## Search over pressure for a target mean nearest-neighbour distance of Cd (hcp)

Which pressure gives Cd (hcp) a mean nearest-neighbour distance of 2.930 Å within 0.001 Å? Calculations with MS2 in VASP answer this. No settings other than 0, 1, 2 and 3 GPa can be run.

A first calculation at 0 GPa returns 2.950 Å.

Because pressure usually brings the atoms closer together, a value that is too high points to 1 GPa as the next setting. That run gives 2.941 Å.

A straight line through the last two results puts the target near 2.2 GPa. We run the nearest available setting, 2 GPa, and get 2.934 Å.

The last two runs, joined by a straight line, point to about 2.6 GPa. At 3 GPa, the nearest setting available, the result is 2.930 Å.

This is within the tolerance, so the search ends after four runs.